Finding the biaxial strain in the plane normal to [001] that gives LiC (Immm) a chosen volume per atom

This section searches for the biaxial strain in the plane normal to [001] that gives LiC (Immm) a volume per atom of 11.35 Å³, within 0.01 Å³, using PBEsol in the unnamed code. The available settings are -0.75, -0.6, -0.2 and 0 %. Calculations at any other setting cannot be requested.

A first run at 0 % yields 11.39 Å³. The current value is too high. Since stretching a crystal usually gives it more volume, the next setting has to lie on the side that corrects this, which is −0.6 %. It gives 11.27 Å³. A linear estimate based on the last two runs points to about −0.20 %. At −0.2 %, the closest setting available, we obtain 11.35 Å³. This meets the target within the tolerance, and the search is complete after three runs.